We calculate the Young's modulus of 11 crystals of three elements one after the other with PET-OMat-S in UPET, until a value lies within 10 GPa of 43 GPa.

Values of volume per atom from earlier calculations are available for all candidates and are shown in the following table.

<table>
<tr><th>candidate</th><th>volume per atom (Å³)</th></tr>
<tr><td>NbVC2 (Imma)</td><td>10.312</td></tr>
<tr><td>Fe5Ni2Pt3 (P4/mmm)</td><td>12.572</td></tr>
<tr><td>RbOs2S6 (Fd-3m)</td><td>24.953</td></tr>
<tr><td>TaMnZn (Ama2)</td><td>14.066</td></tr>
<tr><td>ZrNbIr2 (Amm2)</td><td>17.523</td></tr>
<tr><td>Hf5TiN6 (P2/m)</td><td>11.367</td></tr>
<tr><td>Zr3MoSi4 (Pm)</td><td>16.778</td></tr>
<tr><td>TiMoGe (P3m1)</td><td>16.755</td></tr>
<tr><td>Al4SbAs3 (Pm-3m)</td><td>20.150</td></tr>
<tr><td>TiTaMo4 (Amm2)</td><td>16.161</td></tr>
<tr><td>Na6SeC (R-3m)</td><td>27.637</td></tr>
</table>

Earlier results for crystals of three elements show that those with a larger volume per atom mostly have a lower Young's modulus. This guides the choice of candidates.

We start with Al4SbAs3: 75 GPa. Since the value is above the target, the next candidate has a larger volume per atom: RbOs2S6 at 24.953 Å³, giving 75 GPa. That is too high, so a crystal with a larger volume per atom comes next: Na6SeC, with a volume per atom of 27.637 Å³. It gives 12 GPa. With three runs completed, the results and the guiding rule narrow the volume per atom of the wanted crystal to the range from 24.953 Å³ to 27.637 Å³. The candidate list contains no untried crystal in this range, so the search ends here. The nearest result was 12 GPa, for Na6SeC.